Target: a strain normal to the plane of 0.78 % for LaNi5 (P6/mmm), within 0.07 %, reached by adjusting the biaxial strain in the (0001) plane. Each run is a PBEsol calculation in VASP. Runs are restricted to the settings -1, -0.5, +0.5 and +1 %.

The first run is made at -0.5 %. Result: 0.36 %. The value so far is too low. Since a crystal that is stretched in a plane usually gets thinner across it, -1 % was run next. It gave 0.73 %. The target of 0.78 % is met within the tolerance. The search is complete after two runs.